Biaxial strain in the (0001) plane as a route to a target Fermi velocity in FeCl2 (P-3m1)

This search looks for the biaxial strain in the (0001) plane at which the Fermi velocity of FeCl2 (P-3m1) equals 1.562 ×10⁵ m/s, to within 0.010 ×10⁵ m/s. All runs are done with rev-vdW-DF2 in VASP. The search is limited to the settings -3, -2, -1 and 0 %, since runs are possible there and nowhere else.

At -3 %, the first value is 1.700 ×10⁵ m/s.

The first run used a setting at one end of the range, and its result was too high. Only settings on one side of it remain. The next run uses -2 % and gives 1.630 ×10⁵ m/s.

By a linear estimate from the last two runs, the target lies at about -1.0 %. The next run uses the nearest setting, -1 %, and gives 1.556 ×10⁵ m/s.

This is within the tolerance. The search is complete.